Question: which of these 10 crystals of space group Cm reaches a Debye temperature of 265.1 K, within 20.0 K? I answer it by calculating candidates one by one with PET-OMat-S+D3(BJ) in UPET.

Earlier calculations give the volume per atom of each candidate, as listed below.

| candidate | volume per atom (Å³) |
|---|---|
| Cd3PbSe4 | 28.8 |
| GaIn4AsP4 | 24.9 |
| Zn4Te3S | 25.9 |
| Zn2Hg3Te4Se | 31.0 |
| AlGa3In2N6 | 12.6 |
| In5As4P | 28.0 |
| LaSc5GaN7 | 12.1 |
| MnHgTe2 | 32.4 |
| Y2VInO7 | 15.7 |
| AlGa2SbP2 | 22.7 |

Earlier results for crystals of space group Cm show that those with a larger volume per atom mostly have a lower Debye temperature. I use this to choose the next candidate.

My first choice is Zn2Hg3Te4Se, which gives 159.8 K.

Since that falls short, I pick Zn4Te3S, with the smaller volume per atom of 25.9 Å³. Its result is 232.2 K.

I draw a straight line through the last two results. It meets the target at a volume per atom near 23.6 Å³, so I take AlGa2SbP2, with 22.7 Å³, and get 359.4 K.

A straight line through the last two results puts the target at a volume per atom of about 25.1 Å³. Of the crystals left, GaIn4AsP4 comes nearest (24.9 Å³), and it gives 293.2 K.

Answer: no match found. Going by the results so far and the rule I followed, the volume per atom of the wanted crystal should lie between 24.9 Å³ and 25.9 Å³. No untried candidate falls in this interval. The nearest value came from GaIn4AsP4, with 293.2 K.